Problem: which of 14 films with (010) faces has a minimum direct gap of 0.870 eV, within 0.100 eV? I calculate the minimum direct gap with PBEsol in VASP, one candidate at a time. The table below shows the mean nearest-neighbour distance for every candidate, taken from earlier calculations.

| candidate | crystal structure | film | mean nearest-neighbour distance (Å) |
|---|---|---|---|
| MgSiN2(010) | Pna2_1 | 12.9 Å | 1.80 |
| Sc2GaN3(010) | Immm | 8.9 Å | 2.15 |
| Ga3As2P(010) | Imm2 | 11.8 Å | 2.38 |
| Zn2SO(010) | Cm | 10.4 Å | 2.02 |
| CuAgS(010) | Pnma | 7.9 Å | 2.26 |
| PdPtSe4(010) | P2_1/c | 11.8 Å | 2.39 |
| AlIn2Sb2As(010) | Imm2 | 19.9 Å | 2.62 |
| Hg4TeSeS2(010) | Cm | 6.5 Å | 2.55 |
| Zn2CdHg3Te6(010) | Cm | 6.7 Å | 2.66 |
| BiSbTe2S(010) | Cm | 8.4 Å | 2.70 |
| Al3InN4(010) | Cm | 6.4 Å | 1.86 |
| Al2InAsP2(010) | Imm2 | 12.0 Å | 2.40 |
| Al5SbAs3P(010) | Cm | 8.1 Å | 2.43 |
| Cs2BrClO6(010) | Cm | 12.8 Å | 1.90 |

I choose using a trend from earlier results for films with (010) faces: where the mean nearest-neighbour distance is larger, the minimum direct gap is mostly smaller.

For Al5SbAs3P(010), my first candidate, I obtain 1.060 eV. The value is too high, so the next candidate is AlIn2Sb2As(010), with a larger mean nearest-neighbour distance of 2.62 Å. It yields 0.348 eV. Linear estimate: a mean nearest-neighbour distance of about 2.48 Å. Among the remaining crystals Hg4TeSeS2(010) is closest, with 2.55 Å, and I find 0.780 eV. This crystal meets the requirement, and the search ends.